Which of the films with (100) faces that contain molybdenum comes closest to the wanted surface energy

This search runs through 12 films with (100) faces that contain molybdenum to find a surface energy of 3.450 J/m², allowing 0.060 J/m². Calculations with r2SCAN in the unnamed plane-wave code are done for one crystal at a time.

Earlier calculations provide the following mean nearest-neighbour distance for the candidates.

```
candidate      crystal structure    film  mean nearest-neighbour distance (Å)
TiMo6(100)                  C2/m   8.9 Å                               2.5625
Ni4Mo(100)                  I4/m   8.5 Å                               2.4297
TaMo(100)                   Cmmm  11.3 Å                               2.6817
TiMo8(100)                I4/mmm   9.4 Å                               2.6095
Ti2MoGe2(100)             P4/mbm  13.2 Å                               2.5597
Nb2Mo3(100)                 C2/m  13.0 Å                               2.6393
W2MoSi6(100)                C2/m  11.7 Å                               2.5429
Ti2Mo2CN(100)              I-4m2   4.2 Å                               2.0153
NbMo5(100)                  P2/m   8.3 Å                               2.5771
WMo5(100)                   P2/m  10.8 Å                               2.5874
W5Mo2(100)                  Fmmm   7.9 Å                               2.5643
TiMoN(100)                  Imma   4.1 Å                               2.0193
```

The choice is guided by earlier results for films with (100) faces that contain molybdenum. In these, a larger mean nearest-neighbour distance mostly accompanies a higher surface energy.

The calculation for Ti2Mo2CN(100), the first candidate, yields 1.897 J/m².

A value below the target calls for a larger mean nearest-neighbour distance. The choice is Ti2MoGe2(100), whose mean nearest-neighbour distance is 2.5597 Å, and its result is 2.342 J/m².

The value lies below the target. Next comes Nb2Mo3(100), which has a larger mean nearest-neighbour distance, namely 2.6393 Å, and gives 3.105 J/m².

A straight line through the two most recent points reaches the target at a mean nearest-neighbour distance of roughly 2.6753 Å. The nearest candidate left is TaMo(100), at 2.6817 Å, and its result is 3.476 J/m².

This is the crystal sought. The search ends after four runs.